Calculations with MS2, run in VASP 6.6.1, are used here to find which of 10 crystals of three elements has a band gap of 0.97 eV, within a tolerance of 0.08 eV, testing one candidate at a time. These calculations start from structures that had already been relaxed, using PBEsol rather than the method applied here.

The mean atomic mass needs no new calculation, since it is known for every candidate. Here it is.

```
candidate  structure  mean atomic mass (u)
Hg2AsI          R-3m                 150.8
Re2MoO9         Cmmm                  51.0
Y5GaN6         P-6m2                  49.9
Mg2TeS           R3m                  52.1
GeSn2C          Pmm2                  80.5
LiAg2As      Heusler                  74.4
CoAsO3           R3c                  36.4
Si3GeO8         C2/m                  23.7
AgHg2N        P4/mmm                 130.8
Cd4SeS3        P-43m                  78.1
```

Earlier results for crystals of three elements show that those with a higher mean atomic mass mostly have a smaller band gap. This trend guides the choice among the candidates.

For Re2MoO9, tried first, the band gap is 0.00 eV. The result is below the target. Turning to a crystal with a lower mean atomic mass, we pick CoAsO3 (36.4 u) and get 0.94 eV. That result lies within the tolerance, which makes this crystal the one being sought. The search ends after two runs.